### Finding the pressure at which YNiBi (half-Heusler) reaches a set isotopically pure lattice thermal conductivity at 300 K

For YNiBi (half-Heusler), find the pressure at which the isotopically pure lattice thermal conductivity at 300 K comes to 8.45 W/(m K) within 0.30 W/(m K). Each run is a calculation with PBEsol in VASP. Only the following settings are available: 0, 2, 4 and 8 GPa.

Starting at 2 GPa, the result is 10.02 W/(m K). Since the value is too high and a single run gives no direction, a second run follows at 4 GPa, with 11.39 W/(m K). Drawing a straight line through the last two results puts the target at about -0.3 GPa, so 0 GPa is run next and gives 8.58 W/(m K). The search therefore ends here, after three runs, with a result close enough to 8.45 W/(m K).